The minimum direct gap as a selection criterion for crystals that contain silicon

The task is to find, among 12 crystals that contain silicon, one with a minimum direct gap of 4.20 eV ± 0.20 eV. Candidates are calculated one after another with LAK in VASP. Before these calculations, the crystal structures had been relaxed with PBEsol. As a guide, the mean atomic mass of each candidate, already known, is listed in the following table.

```
candidate     structure  mean atomic mass (u)
SiGe2SnO8          Imm2                  35.0
HfSiGe2            P3m1                  88.0
Si3Sn              P3m1                  50.7
Ti5Pt5Si2Ge3        R3m                  99.3
MgSiO3             C2/c                  20.1
SnSiO4               C2                  35.1
Y2HfSiO7             Cm                  45.1
SiGeO4          P-42_1m                  27.5
Mg2SiO4            Imma                  20.1
ZrSiO4            P-4m2                  30.6
SnSiO4           I4_1md                  35.1
ZrHf2SiO8         I-4m2                  50.4
```

For crystals that contain silicon, earlier results suggest that the mean atomic mass and the minimum direct gap mostly move in opposite directions. Candidates with a higher mean atomic mass are therefore expected to have a smaller minimum direct gap.

Starting with SnSiO4 (I4_1md), the calculated minimum direct gap is 3.45 eV. The value is too low, so the search turns to a lower mean atomic mass: SiGeO4, at 27.5 u, gives 4.09 eV. With this the search is complete. This crystal meets the target of 4.20 eV within the tolerance.